The target was an ionisation energy of 6.072 eV, within 0.060 eV, among 12 films that contain silver. Calculations used SCAN in VASP, one candidate at a time. All structures were taken from prior relaxations with r2SCAN.

Values of band gap for all candidates were available from earlier calculations and are tabulated below.

```
candidate      crystal structure                     film  band gap (eV)
NaAgCl2(001)                   –  11 Å, Na at the surface           2.26
Ag4TeSe(010)                  Pc                    8.7 Å           0.73
LiAgCl2(001)                   –  11 Å, Li at the surface           2.51
AgReO4(001)               I4_1/a                    5.7 Å           2.20
Ag2SO4(010)                 Fddd                   14.2 Å           1.59
InAgSe2(110)               I-42d                    8.6 Å           1.38
InAgS2(010)               Pna2_1                    8.2 Å           1.61
AgGaS2(110)                I-42d                    6.1 Å           2.33
BaAgAs(11-20)           P6_3/mmc                   11.4 Å           0.19
AgCl(001)                      –  11 Å, Ag at the surface           1.54
CuAgCl2(001)                   –  11 Å, Cu at the surface           0.76
Ag3PSe4(100)              Pmn2_1                   15.7 Å           1.19
```

The choice of candidates followed a trend seen in earlier results for films that contain silver: where the band gap was larger, the ionisation energy was mostly higher as well.

1. The first calculation, for AgCl(001), returned 5.808 eV.
2. Too low. A larger band gap was sought, and InAgS2(010), at 1.61 eV, gave 6.103 eV.

It matched 6.072 eV within the tolerance, which identified it as the crystal looked for. The search took two runs.